This entry records a search for the biaxial strain in the (10-10) plane at which AlGa2N3 (P3m1) has an in-plane stress of −3.3 GPa, to within 0.6 GPa. All runs use PBEsol in VASP 6.6.1. Only the settings -1.6, -0.8, +0.8 and +1.6 % were available for the calculations.

A first calculation was made at −1.6 %. It gave −6.5 GPa.

It is known that more stretching needs more tensile stress. As the present value is too low, the search moved to +0.8 %, which gave 3.1 GPa.

According to a linear estimate based on the last two runs, the target lies at about −0.80 %. The nearest possible setting is −0.8 %, and it gave −3.2 GPa.

The target is thus met within the tolerance, and the search concludes.